Pressure as a handle on the mean nearest-neighbour distance of CdTe (zinc blende)

Task: find the pressure at which the mean nearest-neighbour distance of CdTe (zinc blende) reaches 2.834 Å, within 0.005 Å. Each trial is an LAK calculation in VASP 6.6.1. For this exercise, the available settings are limited to 0, 1.5, 3 and 4.5 GPa.

The search begins at 1.5 GPa, which gives 2.862 Å. So far the result is too high, and it is known that pressure usually brings the atoms closer together. The search therefore continues with 4.5 GPa and obtains 2.806 Å. The last two runs, joined by a straight line, point to about 3.0 GPa. At 3 GPa, the nearest setting available, the result is 2.832 Å. This result lies within the tolerance, and the search ends here.